A crystal of the required Young's modulus among crystals of space group P-6m2

Out of 15 crystals of space group P-6m2, the aim was to find one with a Young's modulus of 336.4 GPa, allowing 20.0 GPa. Candidates were calculated one after another with PET-MAD-S 1.6 in UPET.

From earlier calculations, the mean nearest-neighbour distance was available for all candidates, as shown here.

```
candidate,mean nearest-neighbour distance (Å)
Sc2AgGeN4,2.0351
NbVCN,2.0402
TaW2Mo2C5,2.1967
TiAl2Ag,2.7853
CuPd2Bi,2.6608
Al2AsP,2.5616
TiWPC,2.2408
Ti4AlInN2,2.2898
ScZn2Se3F,2.5096
Hf2Mo2CN3,2.2225
Ta2NbN3,2.2163
Ge2Pb,2.5700
Ta2Nb3P5,2.5369
K2ZnCdP2,2.7892
Zr2TiNbN4,2.2098
```

Earlier data on crystals of space group P-6m2 showed a larger mean nearest-neighbour distance mostly paired with a lower Young's modulus. The next candidate was chosen with this in mind. Starting with Ti4AlInN2, we found a Young's modulus of 250.5 GPa. The value lay below the target, so the search moved to a smaller mean nearest-neighbour distance. For TaW2Mo2C5, with 2.1967 Å, the calculation gave 487.8 GPa. From the last two results, a linear estimate gave a mean nearest-neighbour distance of about 2.2561 Å. Of those not yet calculated, TiWPC was nearest at 2.2408 Å. It gave 331.2 GPa. The result was within the tolerance of the target, which identified this crystal as the one sought.